Calculations with Quantum ESPRESSO, using PBEsol, are employed to determine the share of Ag replaced by Au at which the volume per atom of Ag (fcc) equals 16.65 Å³ to within 0.01 Å³. Calculations are, however, available only at 0, 25, 50, 75 and 100 %, so the answer must be drawn from these settings alone.

The calculation at 25 % returns 16.68 Å³.

To learn how the value responds, a second calculation is carried out at 0 %, the first having come out too high. It yields 16.65 Å³.

This agrees with the target of 16.65 Å³ to within the tolerance, and the search ends after two runs.